Searching crystals of space group F-43m for a given density

The aim is a crystal with a density of 9.9 g/cm³, within 0.2 g/cm³, chosen from 13 crystals of space group F-43m. Candidates are calculated one by one with PBEsol in the unnamed plane-wave code. The following table gives the mean atomic mass of the candidates, which is known beforehand.

```
candidate,mean atomic mass (u)
NbMnAlCo,58.44
MgIn4CdO8,51.71
TiNi4PbO8,44.13
TiMnIrGe,91.91
InNi2Ag,85.02
MnCoRhGe,72.35
Cd4SiSnO8,51.74
ZrNi4Cu,64.92
Mg4SiSnO8,26.57
HfTiO4,48.39
KEuHfNbO6,55.84
Fe2CoSi,49.68
AlAgRhRu,84.71
```

Among crystals of space group F-43m, a higher mean atomic mass has mostly gone with a higher density in earlier results, so I let that steer the search. My first choice is ZrNi4Cu, with a result of 8.8 g/cm³. Too low, then. I move to MnCoRhGe, whose mean atomic mass is higher at 72.35 u, and get 9.6 g/cm³. The value falls short, so I look for a higher mean atomic mass and pick AlAgRhRu, at 84.71 u. Its result is 9.9 g/cm³. That is within the tolerance, so this is the crystal I was looking for.